Share of Se replaced by Te as a control on the formation energy of Pt2SnSe4S2 (single layer)

Using r2SCAN in GPAW, we look for the share of Se replaced by Te that brings the formation energy of Pt2SnSe4S2 (single layer) to -0.416 eV/atom, allowing a tolerance of 0.005 eV/atom. It should be kept in mind that the calculations were restricted to 0, 25, 50, 75 and 100 %.

Starting at 25 %, the result is -0.437 eV/atom. The value is too low, but with only one point the direction is unclear. A run at 75 % gives -0.386 eV/atom. A linear estimate from the last two results places the target near 46 %. We therefore run at 50 %, the closest available setting, and obtain -0.414 eV/atom. With the result now inside the tolerance, the search ends. It required three runs in all.